**Selection of a crystal from crystals that contain phosphorus by its density**

Among 9 crystals that contain phosphorus, a crystal with a density of 2.306 g/cm³, within 0.100 g/cm³, is sought. Calculations with rev-vdW-DF2 in VASP 6.6.1 are carried out for one candidate after another.

The candidates are listed below together with their known mean atomic mass.

| candidate | mean atomic mass (u) |
|---|---|
| GaBP2 (P-6m2) | 36 |
| MnGeP2Se6 (C2) | 66 |
| MnSnP2S6 (C2) | 43 |
| GaIn3As2P2 (P-4m2) | 78 |
| YbGePBr (R3m) | 89 |
| Tl6SbPO6 (Cm) | 105 |
| Ga2PI (R3m) | 74 |
| AlP (P-6m2) | 29 |
| Ni2AsPSe6 (Cm) | 70 |

In the earlier results for crystals that contain phosphorus, the density was mostly higher for crystals whose mean atomic mass is higher. This trend guided the order in which candidates were examined.

For the first candidate, Ni2AsPSe6, a value of 5.528 g/cm³ is found.

A crystal with a lower mean atomic mass is required, as the last value is too high. AlP, whose mean atomic mass is 29 u, yields 2.319 g/cm³.

The target 2.306 g/cm³ is thereby met, so this crystal was taken as the one looked for.